**Solving for the thickness of a film with (11-20) faces at which Mg3HgTe2S2 (P3m1) reaches a target mean nearest-neighbour distance**

Task: find the thickness of a film with (11-20) faces that brings the mean nearest-neighbour distance of Mg3HgTe2S2 (P3m1) to 2.5151 Å. The result may deviate by 0.0020 Å. We compute with PBEsol in VASP. We can run the calculation at 4.3, 6.5, 8.6 and 10.8 Å, and at no other setting.

A run at 4.3 Å comes first. It returns 2.4776 Å. An extreme setting was tried first. The value there is too low. Only one direction is left open. Setting 8.6 Å is run next. It yields 2.5072 Å.

Right direction, too small a step. The next run goes further, to 10.8 Å. It returns 2.5156 Å. This meets the target. The answer is 10.8 Å, with 2.5156 Å. The search took three runs.